Target: a mean nearest-neighbour distance of 2.5046 Å for W3Se5S (single layer), within 0.0007 Å. The biaxial strain in its plane is varied in PBE runs with CP2K 2026.2. Runs are possible only at 0, +0.5, +1 and +2 %.

At 0 %, the first run gives 2.4907 Å.

The current result is too low. This points to +1 %, because stretching a crystal usually moves its atoms apart, and the run at +1 % gives 2.4975 Å.

The linear estimate from the last two runs is about +2.04 %, so the next run is at +2 %, the nearest setting: 2.5045 Å.

This is within tolerance of the target, so the search ends.